This search looks among 12 crystals of space group Pm-3m that contain carbon for an elastic constant C11 of 202.52 GPa within 10.00 GPa. Candidates are taken one by one, and each is calculated with PBE in VASP. From earlier calculations we already know the volume per atom of every candidate, as the following table shows.

| candidate | volume per atom (Å³) |
|---|---|
| Sc3PbC | 19.0 |
| HfTa3C4 | 11.5 |
| HgPd3C | 14.8 |
| Sc3InC | 18.9 |
| Sc3TlC | 18.9 |
| Mn3AlC | 11.0 |
| Sc3GaC | 18.0 |
| Ni3PbC | 12.4 |
| Sc3AlC | 18.4 |
| Fe3HgC | 12.1 |
| Sc3SnC | 18.7 |
| Hf4CN3 | 11.9 |

Earlier results for crystals of space group Pm-3m that contain carbon show that those with a larger volume per atom mostly have a lower elastic constant C11, and we use this to guide the choice.

We start with HgPd3C, which gives 229.24 GPa.

Because the last result is too high, the next choice is Sc3GaC, a crystal with a larger volume per atom (18.0 Å³). It gives 230.36 GPa.

This goes against the rule: Sc3GaC is further from the target, not closer. The volume per atom evidently does not decide everything, and the search goes on. Because the last result is too high, the next choice is Sc3SnC, a crystal with a larger volume per atom (18.7 Å³). It gives 222.47 GPa.

Since the result is above the target, the next candidate should have a larger volume per atom. We choose Sc3PbC (19.0 Å³), which gives 209.11 GPa.

That is within the tolerance, so the search ends with this crystal.